We ask at which biaxial strain in the (11-20) plane the in-plane stress of Ta2W3CN4 (P-6m2) reaches -6.10 GPa, within 1.00 GPa, and answer with PET-OMat-S calculations in UPET 0.3.1. We treat the settings as a discrete list: -2, -1, +1 and +2 %. A run at any value outside this list is not possible.

Our first setting is +1 %. It gives 6.40 GPa. The last value is too high, and more stretching needs more tensile stress. So we step to -2 %, where the calculation returns -13.53 GPa.

We fit a straight line to the last two runs and read off about -0.9 %. The run at -1 %, nearest to that, gives -6.76 GPa. This is within the tolerance, so the search stops here.